To find the biaxial strain in the (010) plane that brings the minimum direct gap of AlInSbP (Pmm2) to 0.82 eV, within a tolerance of 0.01 eV, a sequence of HSE06 calculations was run with PySCF 2.15.1. All crystals were first relaxed at the r2SCAN level, and these structures were then used throughout. Calculations are available only at -1.5, -0.75, 0, +0.75 and +1.5 %, so the answer has to be drawn from these settings.

The search begins at -1.5 %, where the result is 0.71 eV.

A value that is too low at the very end of the range leaves only the settings on one side to be tried, and the search accordingly moved to -0.75 %, where the result was 0.78 eV.

The last two results, joined by a straight line, point to a setting of about -0.32 %. The nearest one, 0 %, gives 0.82 eV.

As this result falls within the tolerance around the target of 0.82 eV, the search stopped at this point.

The following table gathers all of the runs just described, kept in their original sequence.

```
strain (%)  minimum direct gap (eV)
-1.5                           0.71
-0.75                          0.78
0                              0.82
```